The question is which biaxial strain in the (0001) plane brings the volume per atom of AlBN2 (P3m1) to 7.749 Å³, within 0.040 Å³. It is answered by r2SCAN calculations carried out with VASP 6.6.1. Runs are available at -3, -1.5, 0, +1.5 and +3 % and at no intermediate or further settings.

The first calculation is done at 0 % and gives 8.164 Å³. Because stretching a crystal usually gives it more volume, a value that is too high indicates which side to search. The next setting was -3 %, and the result was 7.741 Å³. This is sufficiently close to the target of 7.749 Å³, so the search ends after two runs.